Matching a target net spin moment per atom within a set of crystals that contain cobalt

Among 15 crystals that contain cobalt, the goal is a net spin moment per atom of 0.23 μB, within 0.04 μB. Candidates are calculated individually with LDA using SIESTA.

The table below lists the density of states near the Fermi level of each candidate, as known from earlier calculations.

```
candidate                 DOS within 0.2 eV of the Fermi level (states/eV per atom)
CoNi2Pd (P2/m)                                                                  1.4
Mn2CoGe (F-43m)                                                                 0.9
AlCoCuIr (P3m1)                                                                 0.9
CdCoS2 (R3m)                                                                    0.8
Fe2CoNi (P2/m)                                                                  1.5
MnFe2CoB2 (Fmm2)                                                                0.9
KCoF3 (cubic perovskite)                                                        0.9
CoNiCu2 (P3m1)                                                                  0.9
ZnCoTe2 (R3m)                                                                   0.8
V4CoNiPt2 (Pm)                                                                  1.3
MnCoNi2 (P2/m)                                                                  1.7
MgCo3O4 (P4/mmm)                                                                1.4
Co3Ir3W2 (Amm2)                                                                 0.8
CoNi2Pd3 (C2/m)                                                                 1.3
AlCo (Cm)                                                                       0.8
```

For crystals that contain cobalt, earlier results show that those with a higher density of states near the Fermi level mostly have a larger net spin moment per atom. That helps decide which candidate to try next.

Starting with CoNi2Pd, the calculated net spin moment per atom is 0.82 μB. The value is above the target. A crystal with a lower density of states near the Fermi level is needed, so I took Mn2CoGe (density of states near the Fermi level of 0.9 states/eV per atom), and it gives 0.75 μB. Since the result is too high, I moved to a crystal with a lower density of states near the Fermi level, namely ZnCoTe2 (0.8 states/eV per atom), which gives 0.25 μB. This crystal matches the target within tolerance, which ends the search.